Calculations with optB86b-vdW in VASP, one candidate at a time, are used to find which of 12 crystals that contain ruthenium has a density of 12.5 g/cm³, allowing 0.3 g/cm³.

The following table gives the known mean atomic mass for every candidate.

| candidate | structure | mean atomic mass (u) |
|---|---|---|
| Ba2TiRuO6 | Fm-3m | 52 |
| CoRuMo2 | P4/mmm | 88 |
| CoRuSi4 | R-3m | 45 |
| NiRu | R-3m | 80 |
| ZrRu3C | Pm-3m | 81 |
| Ta4Al3Ru | Im-3m | 113 |
| Rh3Ru | Cu3Au type | 102 |
| Ba2RuBO6 | Fm-3m | 48 |
| NiRuSi4 | R-3m | 45 |
| RhRu | R-3m | 102 |
| Ru3SnC | Pm-3m | 87 |
| CuAgIrRu | P3m1 | 116 |

In earlier calculations on crystals that contain ruthenium, a higher mean atomic mass has mostly been accompanied by a higher density, which gives the search a sensible direction. For CoRuMo2, the first crystal tried, the result is 10.7 g/cm³. The result falls short, which calls for a crystal with a higher mean atomic mass. The choice falls on RhRu, at 102 u, and the calculation gives 12.4 g/cm³. This result is close enough to the target of 12.5 g/cm³, which makes this crystal the one sought.